**A target band gap among crystals that contain zinc**

We want to find, among 15 crystals that contain zinc, a crystal whose band gap is 0.60 eV, allowing 0.06 eV. The band gap is calculated for one candidate after another with PW91 in GPAW. Before these calculations, the structures had been relaxed with a different method, r2SCAN.

We already know the mean atomic mass of all candidates, as follows.

| candidate | mean atomic mass (u) |
|---|---|
| ZnAg2GeS4 (I-42m) | 60 |
| ZnCdHgS3 (Cm) | 79 |
| Zn4Cd2Se3S3 (Cm) | 68 |
| CaZn3O4 (Amm2) | 38 |
| Zn4SiGeSn2N8 (P1) | 44 |
| CaZn3O4 (Pmm2) | 38 |
| Zn4Cd4Te5Se3 (Pm) | 99 |
| ZnSiBi2 (I-42d) | 128 |
| Mg3Zn5Te8 (Pm) | 89 |
| CaZn3O4 (I-42m) | 38 |
| ZnCdSi2Bi4 (I-4) | 134 |
| ZnAg2SiS4 (I-42m) | 55 |
| ZnCd6HgSe8 (P1) | 98 |
| ZnSiN2 (P3m1) | 30 |
| Mg3ZnCd4Te5Se3 (Pm) | 91 |

For crystals that contain zinc, earlier results suggest that where the mean atomic mass is higher, the band gap is mostly smaller. That points us toward the next candidate.

First we calculate ZnCdSi2Bi4 and obtain 0.00 eV. That is too low, so we turn to a crystal with a lower mean atomic mass: Mg3ZnCd4Te5Se3, whose mean atomic mass is 91 u. It gives 0.91 eV. From a linear estimate based on the last two results, the target lies at a mean atomic mass of about 106 u. The nearest remaining candidate, Zn4Cd4Te5Se3 with 99 u, gives 0.58 eV. So this is the crystal in question, and no further candidates need to be checked.